Using SevenNet-0+D3(BJ) in SevenNet, we looked for the share of Ag replaced by Cu at which the volume per atom of InAgS2 (Ama2) equals 23.45 Å³ to within 0.20 Å³. The calculations can only be carried out at 0, 25, 50, 75 and 100 %, so the answer has to come from among these settings.

A first run at 75 % comes out at 21.65 Å³. Since the value is too low and one point alone gives no direction, we try 50 % next, which yields 22.59 Å³. From a straight line through the previous two points, the target should lie at roughly 27 %. Running at the nearest setting, 25 %, gives 23.42 Å³. This lies within the tolerance of the target, so the search ends here, after three runs.